Using PBE in Quantum ESPRESSO, we calculate the mean nearest-neighbour distance of 11 crystals that contain molybdenum one at a time until one reaches 2.0322 Å, within 0.0400 Å.

Below we list the mean atomic mass of the candidates, known beforehand.

```
candidate            mean atomic mass (u)
Hf2Ta3MoC6 (Cm)                     88.99
NbCrMo2N4 (P2/m)                    49.10
MoN (rock salt)                     54.98
ZrMoH2O6 (R-3)                      28.52
V2MoB6 (R-3m)                       29.19
Cr2WMoN4 (P3m1)                     54.98
NbW2Mo (Imm2)                      139.13
Ti3MoN2 (C222)                      44.59
AlAgMo2O8 (P2)                      37.90
NbPd2MoSi2 (Pmn2_1)                 76.31
NbW2Mo (P4mm)                      139.13
```

Among crystals that contain molybdenum, a higher mean atomic mass mostly goes with a larger mean nearest-neighbour distance, according to earlier results. This guides our next pick.

The first candidate is NbW2Mo (P4mm). It gives 2.7653 Å. That is too high, so we turn to a crystal with a lower mean atomic mass: MoN, with 54.98 u. It gives 2.1662 Å. Linear estimate: a mean atomic mass of about 36.16 u. Among the remaining crystals, AlAgMo2O8 (37.90 u) comes nearest, and its result is 1.8691 Å. The last two results, on a straight line, place the target at a mean atomic mass near 47.28 u. NbCrMo2N4 lies closest with 49.10 u and gives 2.1290 Å. We fit a straight line to the last two results and read off a mean atomic mass of about 44.93 u. Next is Ti3MoN2, whose mean atomic mass of 44.59 u is closest. It gives 2.0463 Å. That value matches the target, 2.0322 Å, and the search ends after five runs.